The maximum zone-centre phonon frequency without LO shift of crystals that contain nickel: a search for a target value

The task is to find a crystal with a maximum zone-centre phonon frequency without LO shift of 390.04 cm⁻¹ among 12 crystals that contain nickel. A result within 10.00 cm⁻¹ counts. We run PET-OMat-S in UPET, one candidate at a time. We already know the mean nearest-neighbour distance of every candidate from earlier calculations. Here they are.

| candidate | structure | mean nearest-neighbour distance (Å) |
|---|---|---|
| AlNi6Pt | P4/mmm | 2.520 |
| HfCoNiRu | F-43m | 2.640 |
| Al2CoNi | Pmn2_1 | 2.422 |
| Ti4Al4NiCu3 | Pm | 2.540 |
| Ni2PdRuGe4 | Pm | 2.432 |
| NiIrRu2 | P-6m2 | 2.599 |
| Fe2CoNi | I-4m2 | 2.491 |
| FeNiPt2 | P4/mmm | 2.636 |
| Li2AlNiO4 | C2/m | 1.942 |
| Co3Ni3Ru | R3m | 2.482 |
| CoNi2Cu3 | Cm | 2.424 |
| InNi2BiSb2 | R3m | 2.703 |

Here a rule from crystals that contain nickel helps. As the mean nearest-neighbour distance goes up, the maximum zone-centre phonon frequency without LO shift mostly goes down in these crystals. We choose accordingly. Candidate one is Fe2CoNi, with a result of 296.10 cm⁻¹. With the result below the target, the search moved to Al2CoNi, whose mean nearest-neighbour distance is smaller at 2.422 Å, and obtained 378.94 cm⁻¹. To bring the value up, the next candidate has a smaller mean nearest-neighbour distance: Li2AlNiO4 (1.942 Å). The result is 590.17 cm⁻¹. After three runs, the search stops here. The results so far and the search rule point to a mean nearest-neighbour distance between 1.942 Å and 2.422 Å. None of the untried candidates has a value in that range. The closest result was that of Al2CoNi, at 378.94 cm⁻¹.